I search 13 crystals of space group Cm that contain nitrogen for a band gap of 2.8 eV ± 0.1 eV, calculating one candidate after another with LDA in Quantum ESPRESSO 7.5. Before these calculations, all structures were relaxed with r2SCAN. Each candidate's mean atomic mass is known in advance. The table gives it.

<table>
<tr><th>candidate</th><th>mean atomic mass (u)</th></tr>
<tr><td>ScAl3Ga2N6</td><td>29.12</td></tr>
<tr><td>AlGaPN</td><td>35.42</td></tr>
<tr><td>ScAlN2</td><td>24.99</td></tr>
<tr><td>AlBN2</td><td>16.45</td></tr>
<tr><td>In6Sb2As2PN</td><td>93.94</td></tr>
<tr><td>ScAl2Ga2InN6</td><td>36.44</td></tr>
<tr><td>ScAl2Ga3N6</td><td>32.68</td></tr>
<tr><td>Zr2HfMoC2N2</td><td>63.62</td></tr>
<tr><td>Ta2Nb2CN3</td><td>75.22</td></tr>
<tr><td>TaNb2N3</td><td>68.13</td></tr>
<tr><td>Sc3AlInN5</td><td>34.67</td></tr>
<tr><td>CaMgMo2N6</td><td>34.03</td></tr>
<tr><td>Zr2HfMoN4</td><td>64.11</td></tr>
</table>

Guide for the choice: in earlier results for crystals of space group Cm that contain nitrogen, crystals with a higher mean atomic mass have mostly had a smaller band gap. Starting with ScAl3Ga2N6, I obtain 3.1 eV. Above the target, so the next candidate should have a higher mean atomic mass. AlGaPN, at 35.42 u, gives 0.0 eV. The linear estimate from the last two runs is a mean atomic mass near 29.73 u. The closest remaining candidate is ScAl2Ga3N6, at 32.68 u. It gives 2.8 eV. ScAl2Ga3N6 gives 2.8 eV, close enough to 2.8 eV. That took three runs in all.